**Which of the crystals that contain titanium has the mean nearest-neighbour distance we are after?**

This example shows how to search 10 crystals that contain titanium for a mean nearest-neighbour distance of 2.028 Å, to within 0.030 Å, by calculating the mean nearest-neighbour distance of one candidate at a time with RPBE in VASP. The following table gives the mean atomic mass of each candidate. These values are already known.

| candidate | structure | mean atomic mass (u) |
|---|---|---|
| TiNbN | P3m1 | 52 |
| TiO2 | P4_2/mnm | 27 |
| HfTi2W3N6 | P3m1 | 76 |
| TiGe2 | Immm | 64 |
| Ti2GeC | P6_3/mmc | 45 |
| Ti2CdN2 | P4mm | 47 |
| Ti2PN | R-3m | 35 |
| TiCu | P4/nmm | 56 |
| TiNi4Si3 | R3 | 46 |
| Ti2TaAl5 | P4/mmm | 51 |

We can use earlier results for crystals that contain titanium here: those with a higher mean atomic mass mostly have a larger mean nearest-neighbour distance, so this guides the choice.

The first candidate is Ti2GeC. Its mean nearest-neighbour distance comes out as 2.299 Å. We are above the target, so we go to Ti2PN, whose mean atomic mass is lower at 35 u. This gives 2.250 Å. Too high. Following the rule of thumb, we move to a lower mean atomic mass and try TiO2 (27 u), which gives 1.971 Å. It is worth pausing to see why we stop here. The guiding rule, together with what we have calculated, tells us that mean atomic mass ought to lie between 27 u and 35 u. When we check the remaining candidates, none of them does. The best result we obtained was for TiO2, at 1.971 Å, after three runs in all.